## A chosen mean nearest-neighbour distance for KSrCO3F (P-6m2), reached by varying the strain along [0001] under uniaxial stress

At which strain along [0001] under uniaxial stress does the mean nearest-neighbour distance of KSrCO3F (P-6m2) reach 1.8666 Å, within 0.0010 Å? Calculations with PBE in CP2K 2026.2 should answer this. Only a fixed set of settings can be run here: -0.75, 0, +0.75 and +1.5 %.

At 0 %, the result is 1.8592 Å. The value so far is too low. Since stretching a crystal usually moves its atoms apart, the next setting to try is +1.5 %. It gives 1.8730 Å. Going by a straight line through the last two results, the target should be near +0.80 %. At +0.75 %, the nearest setting, we get 1.8661 Å. This meets the target, and we stop.